Which of 13 crystals of space group Amm2 has a minimum direct gap of 1.745 eV, to within 0.100 eV? The minimum direct gap is calculated with PBEsol in the unnamed code, one candidate at a time.

The following table lists the formation energy of the candidates, as found in earlier calculations.

```
candidate   formation energy (eV/atom)
GaIn3P4                         −0.236
SrTi2SnO6                       −2.794
AlInB2P4                        −0.090
Ta3VO10                         −2.646
Sr2ZrSnO6                       −2.810
Al4SiSnO10                      −2.702
ZrHf2TiO8                       −3.362
SrTi2PbO6                       −2.817
AlGa2InAs4                      −0.295
BaCaZr2O6                       −3.307
Al2In2SbP3                      −0.253
KLaZr2O6                        −3.262
Al2In2AsP3                      −0.358
```

Among crystals of space group Amm2, a higher formation energy has mostly gone with a smaller minimum direct gap in earlier results, and this guides which candidate to try.

The first candidate is Sr2ZrSnO6, whose minimum direct gap comes out at 2.982 eV.

That is too high, so we turn to a crystal with a higher formation energy: Al2In2AsP3, whose formation energy is −0.358 eV/atom. It gives 1.341 eV.

To bring the value up, we move to Ta3VO10, whose formation energy of −2.646 eV/atom is lower. Its result is 2.031 eV.

The search closes without a result. Both the rule used to choose candidates and the values computed so far point to a formation energy in the interval from −2.646 eV/atom to −0.358 eV/atom, and no candidate left untested lies in it. Of the crystals examined, Ta3VO10 came closest, at 2.031 eV.